I looked for the biaxial strain in the (0001) plane at which the density of MgGeN2 (P3m1) reaches 4.24 g/cm³, within 0.01 g/cm³, by calculating it with PBE in VASP 6.6.1. Only -1, -0.5, 0, +0.5 and +1 % can be used as settings.

At 0 %, the first calculation yields 4.21 g/cm³. I found the value to be too low. As stretching a crystal usually lowers its density, the next setting to try was -0.5 %, and it gave 4.25 g/cm³. The value is within the tolerance, so the search was complete after two runs. An interpolation between the runs places exactly 4.24 g/cm³ at about -0.375 %.